The strain normal to the plane of SiO2 (P6_222) as a function of biaxial strain in the (0001) plane

For SiO2 (P6_222), the task is to locate the biaxial strain in the (0001) plane that gives a strain normal to the plane of −1.199 %, with a tolerance of 0.300 %. The runs are done with BKS in LAMMPS 22 Jul 2025. It is worth keeping in mind that the runs are limited to a fixed set of settings, namely -2, -1, +1 and +2 %.

The first run, at −2 %, gives 2.554 %. Our current result is too high. We know from physics that a crystal that is stretched in a plane usually gets thinner across it. This points to −1 % as the next setting, and the calculation gives 1.291 %. A linear estimate based on the last two runs places the target at roughly +1.0 %. At +1 %, the closest setting we can use, the result is −1.324 %. This result is close enough to the target of −1.199 %, and the search stops after three runs.